# A crystal of specified mean nearest-neighbour distance from crystals that contain oxygen

MS2 calculations in GPAW, one candidate at a time, seek a mean nearest-neighbour distance of 2.0643 Å (within 0.0200 Å) among 8 crystals that contain oxygen. Each candidate's mean atomic mass is known beforehand and listed below.

```json
[
  {"candidate": "ZrSiO4", "structure": "F-43m", "mean atomic mass (u)": 31},
  {"candidate": "SrPbO3", "structure": "cubic perovskite", "mean atomic mass (u)": 69},
  {"candidate": "TiAg2WO6", "structure": "R3", "mean atomic mass (u)": 54},
  {"candidate": "LiO", "structure": "rock salt", "mean atomic mass (u)": 11},
  {"candidate": "BAsO4", "structure": "I-4", "mean atomic mass (u)": 25},
  {"candidate": "Sr2NiTeO6", "structure": "C2/m", "mean atomic mass (u)": 46},
  {"candidate": "LiLuO2", "structure": "I4_1/amd", "mean atomic mass (u)": 53},
  {"candidate": "CsClO3", "structure": "R3m", "mean atomic mass (u)": 43}
]
```

For crystals that contain oxygen, earlier results link a higher mean atomic mass mostly to a larger mean nearest-neighbour distance. The search uses this to choose candidates. CsClO3 comes first and gives 1.8571 Å. Too low, hence a higher mean atomic mass. LiLuO2, at 53 u, gives 2.1906 Å. The last two results, joined by a straight line, reach the target at a mean atomic mass of about 49 u. Of the remaining crystals, Sr2NiTeO6 (C2/m) with 46 u is closest. It gives 2.0328 Å. Search ended without a match after three runs. From the results and the search rule, the wanted crystal should have a mean atomic mass between 46 u and 53 u, but no untried candidate falls in that range. Closest result: Sr2NiTeO6 (C2/m), at 2.0328 Å.